# Finding the strain along [100] under uniaxial stress at which CeNO4 (Cmcm) reaches a set volume per atom

At which strain along [100] under uniaxial stress does the volume per atom of CeNO4 (Cmcm) reach 17.484 Å³, within 0.020 Å³? We answer this with MACE-MPA-0 calculations in MACE 0.3.16. The settings available for the runs are -3, -1.5, 0, +1.5 and +3 %, and no others.

At −1.5 %, the first result is 17.186 Å³. So far the result is too low. We know that stretching a crystal usually gives it more volume, so the next run uses +1.5 %. It gives 17.375 Å³. Following a straight line through the two latest results, the target should lie near +3.2 %. The run at +3 %, the nearest setting, gives 17.479 Å³. The result matches the target within the tolerance, so we stop here.